Finding the strain along [001] under uniaxial stress that gives WMoO6 (Cmm2) a target transverse strain

The target is a transverse strain of 1.39 % for WMoO6 (Cmm2), with a tolerance of 0.10 %, and the setting to be varied is the strain along [001] under uniaxial stress. The calculations are done with PBEsol in CP2K. The calculations are possible at the settings -3, -1.5, +1.5 and +3 % and at no others.

Starting at +1.5 %, the calculation returns -0.45 %. So far the value is too low. Since a crystal that is stretched in one direction usually shrinks across it, the next setting should lie on the side that corrects this, and -3 % was chosen. It gave 1.41 %. This meets the target: at -3 % the result is 1.41 %, close enough to 1.39 %. The search took two runs. Between the runs, an interpolation places the exact value of 1.39 % at about -2.95 %.